Goal: a band gap of 0.76 eV (within 0.01 eV) for Bi2Te3 (single layer), to be reached by adjusting the biaxial strain in its plane. All runs used PBEsol in GPAW. We could run the calculations at -1, 0, +1 and +2 %, and at no other settings.

Started at -1 %. Result: 1.03 eV. The result of the first run, made at an end of the range of settings, was too high. That left only the settings on one side. +1 % was tried next and gave 0.85 eV. A linear estimate placed the target at about +2.0 %. The run was made at +2 % instead, as the nearest possible setting, and gave 0.76 eV. The search ended here, since the result was inside the tolerance. Total: three runs.